### Volume per atom of Zr2HfTi2N5 (R-3m) as a function of strain along [0001] under uniaxial stress

A target volume per atom of 10.685 Å³, with a tolerance of 0.009 Å³, is set for Zr2HfTi2N5 (R-3m). The required strain along [0001] under uniaxial stress is located by calculations with PBEsol in VASP. The available settings are limited to -2, -1, 0, +1 and +2 %.

The initial calculation is performed at -2 % and yields 10.642 Å³. Because stretching a crystal usually gives it more volume, and the value so far is too low, the search was moved to -1 %. A value of 10.683 Å³ was found. The result is close enough to 10.685 Å³, so the search is ended. In total, two runs were made.